### Matching a wanted density within crystals of space group P1

The target is a density of 4.0 g/cm³, within 0.2 g/cm³, and the candidates are 13 crystals of space group P1. Calculations with MACE-MPA-0 in MACE 0.3.16 are run for one candidate after another. The following table gives the mean atomic mass of every candidate, which is known in advance.

```json
[
  {"candidate": "AlGaIn2As2P2", "mean atomic mass (u)": 67.3},
  {"candidate": "GeCO4", "mean atomic mass (u)": 24.8},
  {"candidate": "MgZn3Cd4O8", "mean atomic mass (u)": 49.9},
  {"candidate": "Al3Ga2InN6", "mean atomic mass (u)": 34.9},
  {"candidate": "Sc2Al3InN6", "mean atomic mass (u)": 30.8},
  {"candidate": "Co2NiCu3Ir2", "mean atomic mass (u)": 94.0},
  {"candidate": "Si3GeN4O2", "mean atomic mass (u)": 24.5},
  {"candidate": "Ni2PdSn4", "mean atomic mass (u)": 99.8},
  {"candidate": "NaAg3Ge2S6", "mean atomic mass (u)": 57.0},
  {"candidate": "MgZnCd2Te2Se2", "mean atomic mass (u)": 91.0},
  {"candidate": "Al5Sb2AsP2", "mean atomic mass (u)": 51.5},
  {"candidate": "BiSbAsPO10", "mean atomic mass (u)": 42.6},
  {"candidate": "Ga2In4As3P3", "mean atomic mass (u)": 76.4}
]
```

Previous results for crystals of space group P1 point to a common trend, in which candidates with a higher mean atomic mass mostly have a higher density. This trend is used to pick the next candidate.

For the first candidate, Co2NiCu3Ir2, the calculation gives 12.6 g/cm³.

Since the value is too high, a candidate with a lower mean atomic mass is chosen next. This is Si3GeN4O2, whose mean atomic mass is 24.5 u, and its result is 3.2 g/cm³.

The last two results, joined by a straight line, meet the target at a mean atomic mass of about 30.4 u. Of the remaining crystals, Sc2Al3InN6 (30.8 u) is closest. It gives 4.1 g/cm³.

This value matches 4.0 g/cm³ within the tolerance, so this crystal is the one that was looked for.